At what strain along [010] under uniaxial stress does the band gap of Zn4TeSe2S (Cm) reach 1.499 eV, within 0.010 eV? Calculations with r2SCAN in VASP are used to answer this. The available runs are limited to the settings -2.4, -1.2, 0, +1.2 and +2.4 %.

The first calculation, at 0 %, yields 1.407 eV. The value falls short of the target. As one run does not reveal the direction, +1.2 % is tried next, giving 1.459 eV. The straight line through the two most recent results meets the target at about +2.1 %. The nearest possible setting is +2.4 %, and it gives 1.501 eV. That result lies within the tolerance, and the search is complete.